### A search of crystals that contain gallium by estimated Vickers hardness

This section searches 12 crystals that contain gallium for one with an estimated Vickers hardness of 5.3 GPa. A deviation of 0.1 GPa is allowed. Each candidate is calculated separately with PBEsol in the unnamed plane-wave code. The table below lists the formation energy of each candidate. These values come from earlier calculations.

| candidate | formation energy (eV/atom) |
|---|---|
| AlGa2In3P6 (P3m1) | -0.298 |
| Ga6As5P (P3m1) | -0.312 |
| AlGa4P5 (R3m) | -0.443 |
| Al2Ga2SbAs3 (Amm2) | -0.280 |
| GaIn5SbP5 (Pmm2) | -0.176 |
| Ga2In3As5 (Imm2) | -0.230 |
| Ga7Sb2As2P3 (R3m) | -0.245 |
| Ga7As6P (R3) | -0.328 |
| AlGa4As5 (R3m) | -0.339 |
| Ga5SbAs4 (Imm2) | -0.262 |
| Ga2In5P7 (R3m) | -0.238 |
| GaIn5As2P4 (P1) | -0.223 |

We use a trend to guide the search. For crystals that contain gallium, earlier results link a higher formation energy to a lower estimated Vickers hardness in most cases.

The first candidate is AlGa4As5. Its estimated Vickers hardness comes out as 6.4 GPa. Since the value is too high, the search moves to a higher formation energy. The next candidate is Ga5SbAs4, with -0.262 eV/atom. It gives 6.0 GPa. The value lies above the target. A crystal with a higher formation energy is therefore next. This is GaIn5As2P4, at -0.223 eV/atom. The result is 4.9 GPa. The last two results define a straight line. On this line, the target lies at a formation energy of about -0.237 eV/atom. The next candidate is Ga2In5P7, with -0.238 eV/atom. It gives 5.4 GPa. The result lies within the tolerance. This crystal is the answer, found after four runs.